Here we search 10 crystals that contain nickel for a Debye temperature of 361.2 K, allowing 7.0 K. The calculations use PET-OMat-S in UPET and treat one candidate at a time.

Earlier calculations provide the mean nearest-neighbour distance of every candidate, which we collect here.

```json
[
  {"candidate": "ZrNiGe (half-Heusler)", "mean nearest-neighbour distance (Å)": 2.55},
  {"candidate": "In2Ni (P4/mmm)", "mean nearest-neighbour distance (Å)": 2.70},
  {"candidate": "Fe3Co2Ni6Pd (Pm)", "mean nearest-neighbour distance (Å)": 2.48},
  {"candidate": "NiCuSnBi (Pmm2)", "mean nearest-neighbour distance (Å)": 2.59},
  {"candidate": "MnNi2Pt (Pmmm)", "mean nearest-neighbour distance (Å)": 2.58},
  {"candidate": "Ni4GeS8 (F-43m)", "mean nearest-neighbour distance (Å)": 2.29},
  {"candidate": "AlNi6Au (P4/mmm)", "mean nearest-neighbour distance (Å)": 2.52},
  {"candidate": "MnFeNi2 (P4/mmm)", "mean nearest-neighbour distance (Å)": 2.51},
  {"candidate": "Ni2AgTe4 (spinel)", "mean nearest-neighbour distance (Å)": 2.63},
  {"candidate": "In2NiPd (C2/m)", "mean nearest-neighbour distance (Å)": 2.69}
]
```

To choose among the candidates, we use a trend seen in earlier results for crystals that contain nickel: those with a larger mean nearest-neighbour distance mostly show a lower Debye temperature.

The calculation for Fe3Co2Ni6Pd comes first and gives 431.8 K. The result is above the target. We therefore choose a candidate with a larger mean nearest-neighbour distance, namely MnNi2Pt at 2.58 Å, and obtain 357.1 K. This is close enough to the target, so we have found the crystal in question.